We seek the pressure at which Mo2SiGe3 (Pm) attains a lattice parameter b of 3.398 Å to within 0.005 Å, determining it through CHGNet 0.3.0 calculations in the chgnet package. It should be kept in mind that the available settings are limited to 0, 5, 10 and 15 GPa.

Starting at 15 GPa, one obtains 3.368 Å. The result so far was too low, and since pressure usually shortens the lattice parameters, the next run used 5 GPa, which gave 3.439 Å.

On a linear estimate the target lies at about 10.8 GPa, and at 10 GPa, the nearest setting available, one obtains 3.401 Å. With 3.401 Å at 10 GPa, the target of 3.398 Å is met after three runs.

Taken together, these calculations are summarized below in the order in which they were made.

```
pressure (GPa)  b (Å)
15              3.368
5               3.439
10              3.401
```